In this exercise I search 13 crystals of four elements for a density of 5.895 g/cm³, within 0.300 g/cm³, calculating one candidate at a time with PBEsol in VASP 6.6.1.

The mean atomic mass of each candidate is already known and listed below.

| candidate | mean atomic mass (u) |
|---|---|
| CaCuSeO (Pmmm) | 50 |
| LuTaGe2O6 (Fm-3m) | 60 |
| La2TiMnS6 (Fm-3m) | 57 |
| ScTaNO (P-6m2) | 64 |
| SrBiAsS6 (P312) | 63 |
| FeAg2GeTe4 (I-42m) | 107 |
| TiNbPtRu (P4mm) | 109 |
| Co2Ir2Si3Ge (Pm) | 82 |
| YTi2NbO8 (I-4) | 34 |
| GaCuSeO (R3m) | 57 |
| YAl2GaN4 (Pm) | 34 |
| ZrHf3Pt4Ge4 (P-43m) | 141 |
| In4SiPbP4 (Amm2) | 82 |

I choose the candidates using a trend from earlier results: among crystals of four elements, the density is mostly higher where the mean atomic mass is higher.

I begin the search with FeAg2GeTe4 and obtain 7.488 g/cm³. The result is above the target. I therefore choose In4SiPbP4, with a lower mean atomic mass of 82 u, and get 5.821 g/cm³. With this result I have found the crystal I was looking for.